# Finding a crystal with the wanted phonon-limited resistivity at 300 K among crystals that contain niobium

The target was a phonon-limited resistivity at 300 K of 24 μΩ cm, within 1 μΩ cm, and the candidates were 13 crystals that contain niobium. I calculated them one at a time with PBEsol in the unnamed code. The Drude plasma energy of each candidate was already known from earlier calculations:

| candidate | Drude plasma energy (eV) |
|---|---|
| TiNbMo2 (Heusler) | 7.83 |
| HfNbN (P3m1) | 2.61 |
| Ta2NbCN2 (Pm) | 3.64 |
| HfNbGe2 (P4/mmm) | 4.32 |
| Nb2MoCN2 (P3m1) | 2.37 |
| NbIr3 (Cu3Au type) | 5.55 |
| TaNbC2 (R-3m) | 7.22 |
| TaNb2MoC2 (P3m1) | 3.96 |
| Nb3W (Fm-3m) | 8.73 |
| HfNbSi (Ima2) | 3.79 |
| NbCo2Mo (Cmmm) | 6.71 |
| TaNbSi4 (P4/mmm) | 5.42 |
| TiNbMo2 (P2/m) | 6.70 |

I relied on a trend seen in earlier results for crystals that contain niobium: a higher Drude plasma energy mostly came with a lower phonon-limited resistivity at 300 K. My first pick was Nb2MoCN2, with a result of 31 μΩ cm. Too high, so I moved to a higher Drude plasma energy and tried Ta2NbCN2, whose Drude plasma energy is 3.64 eV. The result was 24 μΩ cm. That was within the tolerance of the target, so this crystal was the one I was looking for.